Searching among crystals of space group R3m for a crystal with a prescribed maximum zone-centre phonon frequency without LO shift

Which of 10 crystals of space group R3m has a maximum zone-centre phonon frequency without LO shift of 176.4 cm⁻¹, to within 20.0 cm⁻¹? To answer this, the maximum zone-centre phonon frequency without LO shift is calculated candidate by candidate with PET-OMat-S+D3(BJ), using UPET. To guide the search, we use the mean atomic mass, which is known for each candidate and is shown below.

| candidate | mean atomic mass (u) |
|---|---|
| Ga4In3Sb7 | 105 |
| ScSbTe2S | 91 |
| InBSbP | 70 |
| MnBiSbTe4 | 128 |
| Ga4In3As7 | 82 |
| AlIn3Sb3N | 94 |
| Ga4In3P7 | 60 |
| Zn2HgS3 | 71 |
| ZnGeN2 | 42 |
| Mg2PCl | 29 |

In earlier results for crystals of space group R3m, those with a higher mean atomic mass have mostly shown a lower maximum zone-centre phonon frequency without LO shift, and the selection of candidates relies on this.

1. The calculation for Ga4In3P7, the first candidate, yields 376.9 cm⁻¹.
2. Since the result lies above the target, we turn to a crystal with a higher mean atomic mass, namely ScSbTe2S at 91 u. It gives 261.7 cm⁻¹.
3. By a straight line through the last two results, the target lies near a mean atomic mass of 114 u. Ga4In3Sb7 comes closest among the rest (105 u) and gives 213.1 cm⁻¹.
4. To bring the value down toward the target, a crystal with a higher mean atomic mass is chosen next: MnBiSbTe4, at 128 u, which gives 165.9 cm⁻¹.

With this value inside the tolerance, the crystal sought has been found, and the search ends after four runs.